### Search among crystals that contain magnesium for a target band gap

This section searches 12 crystals that contain magnesium for a band gap of 1.081 eV, within 0.200 eV. Each candidate is calculated in turn with HSE06 in VASP. Before these calculations, all structures were relaxed with r2SCAN.

The table below lists the known mean atomic mass of each candidate.

```
candidate    structure  mean atomic mass (u)
MgSO4             Cmcm                 20.06
MgSnPbSe3         P3m1                 97.85
MgZn2CdO4          R3m                 41.43
Mg4SiSnO8        F-43m                 26.57
MgZnS2             R3m                 38.45
MgZnSiGeP4         I-4                 39.29
MgZn2Se3          P3m1                 65.33
Mg2AgSb        Heusler                 69.56
Mg3Zn2CdTe6       P31m                 90.14
MgZrO3            P4mm                 32.71
MgSiP2           I-42d                 28.58
RbMgCl3       P6_3/mmc                 43.22
```

Within crystals that contain magnesium, the band gap is mostly smaller where the mean atomic mass is higher. This rule from earlier results directs the search.

The first run is for MgZrO3. It gives 3.739 eV. The value is above the target. The next candidate should have a higher mean atomic mass. MgZn2Se3 has 65.33 u, and it gives 2.646 eV. The result is too high. So the search turns to a higher mean atomic mass. The choice is MgSnPbSe3, at 97.85 u. Its result is 0.540 eV. The last two results define a straight line. It reaches the target at a mean atomic mass of about 89.50 u. Mg3Zn2CdTe6 is nearest among those left, at 90.14 u, and it gives 2.181 eV. The mean atomic mass of the wanted crystal is expected between 90.14 u and 97.85 u. This follows from the results so far and the rule used in the search. No untried candidate falls between these values. The search closes after four runs. The nearest result is that of MgSnPbSe3, at 0.540 eV.